At which biaxial strain in the (0001) plane does the in-plane stress of W2MoN3 (P3m1) come to 6.399 GPa, within 0.500 GPa? PET-MAD-S 1.6 calculations in UPET were used to find out. Runs were restricted to -2, -1, +1 and +2 %.

The search started at -2 %, which gave -3.756 GPa. The last result was too low. The next setting, +1 %, was chosen on the side indicated by the fact that more stretching needs more tensile stress. It gave 2.747 GPa. A straight line through the last two runs reached the target at about +2.7 %. The nearest available setting was +2 %, which gave 6.288 GPa. The result met the target of 6.399 GPa within the tolerance, so no further runs were made.

All runs from the steps above were collected in the table below, earliest first.

| strain (%) | in-plane stress (GPa) |
|---|---|
| -2 | -3.756 |
| 1 | 2.747 |
| 2 | 6.288 |